Calculations with PBE in the unnamed code are used to find the volume per atom that gives RhN (zinc blende) a pressure of -4 GPa, with a tolerance of 1 GPa. Runs are available at 11.492, 11.674, 11.918, 12.161, 12.404, 12.647 and 13.012 Å³ and at no intermediate or further settings.

At 12.647 Å³, the first calculation gives -8 GPa. So far the result is too low. From physics, a smaller volume means a higher pressure. Accordingly, 11.918 Å³ was run next, and it gave 5 GPa.

A straight line through the last two runs reaches the target at about 12.42 Å³. The nearest available setting is 12.404 Å³, which gives -4 GPa. This meets the target within the tolerance. The search stops here, with three runs made in total.